Problem: which of 10 crystals that contain magnesium has a maximum lasting d-shell moment of 0.480 μB, within 0.070 μB? I calculate the maximum lasting d-shell moment with PBEsol+DMFT in w2dynamics 1.1.5 on the bands of Quantum ESPRESSO 7.5, one candidate at a time. I took the crystal structures from earlier relaxations with r2SCAN. DMFT describes the paramagnet at 600 K.

I start from the maximum instantaneous d-shell moments found in earlier calculations, listed here for each candidate.

\begin{tabular}{lrr}
\hline
candidate & structure & max. instantaneous moment of a d shell (μB) \\
\hline
MgCrN2 & P6\_3/mmc & 1.83 \\
Mg2Ti3GaO8 & R-3m & 1.35 \\
MgTiO3 & R-3 & 1.17 \\
MgFeO2 & P4/mmm & 3.86 \\
MgVN2 & P6\_3/mmc & 1.68 \\
MgCu3O4 & Pm-3m & 0.96 \\
Mg4NiO5 & C2/m & 1.91 \\
MgNi2Te3 & P6\_322 & 1.01 \\
Mg2TiSnO6 & R3 & 1.15 \\
Mg4Zn3NiO8 & P3m1 & 1.93 \\
\hline
\end{tabular}

I choose using a trend from earlier results for crystals that contain magnesium: where the maximum instantaneous d-shell moment is larger, the maximum lasting d-shell moment is mostly larger as well.

1. I begin with MgFeO2 and get a maximum lasting d-shell moment of 3.838 μB.
2. Too high. I move to a smaller maximum instantaneous d-shell moment and choose MgVN2 (1.68 μB), which gives 0.440 μB.

The result is within the tolerance, so this is the crystal I wanted.